This search goes through 15 crystals that contain aluminium, one at a time, until one shows a Debye temperature of 1000.4 K within 30.0 K. Method: PBEsol in Quantum ESPRESSO 7.5. Known mean nearest-neighbour distance of the candidates, taken from earlier calculations:

| candidate | structure | mean nearest-neighbour distance (Å) |
|---|---|---|
| MgZrAlIr | F-43m | 2.77 |
| Al2Cd | CdI2 type | 2.86 |
| ScAlIr2 | P4/mmm | 2.67 |
| ScAlO3 | R3c | 1.91 |
| NbAlO4 | P2_12_12 | 1.92 |
| Al2GaAsN2 | I-4m2 | 2.03 |
| AlBN2 | P-4m2 | 1.69 |
| Al3CoRh2 | P-3m1 | 2.51 |
| AlN | P4_2/mnm | 1.87 |
| AlB3N4 | P-43m | 1.64 |
| ScAl2Ga3N6 | P-4m2 | 1.94 |
| ScAlN2 | P4/mmm | 2.15 |
| ScAl2GaN4 | R3m | 2.08 |
| Al2BSb2As | I-4m2 | 2.40 |
| Al2GaB3N6 | P31m | 1.64 |

The choice follows earlier results for crystals that contain aluminium: those with a larger mean nearest-neighbour distance mostly have a lower Debye temperature. First candidate: AlB3N4, with a Debye temperature of 1447.9 K. Since the value is too high, ScAlN2 is tried next for its larger mean nearest-neighbour distance of 2.15 Å. It gives 996.8 K. That matches the target of 1000.4 K within the tolerance. Search done after two runs.